The density of K2GeF6 (P-3m1) as a function of biaxial strain in the (0001) plane

I now ask what biaxial strain in the (0001) plane brings the density of K2GeF6 (P-3m1) to 3.39 g/cm³, allowing a tolerance of 0.01 g/cm³. To find out, I carried out a series of PBEsol calculations in VASP 6.6.1. Calculations are available only at the following settings: -1.2, 0, +1.2 and +2.4 %.

A first calculation at 0 % yields 3.45 g/cm³. It is known that stretching a crystal usually lowers its density. With the current value too high, this points me towards +1.2 %, where the result is 3.39 g/cm³. This lies within the tolerance of the target, so I end the search here, after two runs.